Here the search runs over crystals, not settings: 11 crystals of three elements, each calculated in turn with RPBE in Quantum ESPRESSO 7.5, until one has an effective electron mass of 2.0 mₑ within 0.1 mₑ. Before these calculations, the structures had been relaxed with a different method, PBE. We start from the minimum direct gap values of the candidates, which come from earlier calculations:

| candidate | minimum direct gap (eV) |
|---|---|
| Ga3AlN4 (Pm) | 2.327 |
| ScInN2 (R-3m) | 2.386 |
| WMoO6 (Amm2) | 1.562 |
| InPS4 (I-4) | 2.525 |
| Mg2Zr3O8 (P6_3mc) | 4.208 |
| Mg2Hf3O8 (P6_3mc) | 4.758 |
| ScInO3 (R32) | 3.140 |
| ScTaO4 (P2_1/c) | 3.800 |
| Li2ZrO3 (C2/c) | 4.000 |
| Si5PbN8 (Pm) | 1.683 |
| SnSiO4 (F-43m) | 2.892 |

For crystals of three elements, earlier results suggest that the effective electron mass is mostly larger when the minimum direct gap is larger. We let this guide the search.

Starting with ScTaO4, we get an effective electron mass of 1.4 mₑ.

Since the value is too low, the next candidate has a larger minimum direct gap: Mg2Zr3O8 with 4.208 eV, giving 2.0 mₑ.

That is close enough to the target of 2.0 mₑ, so this crystal is the answer.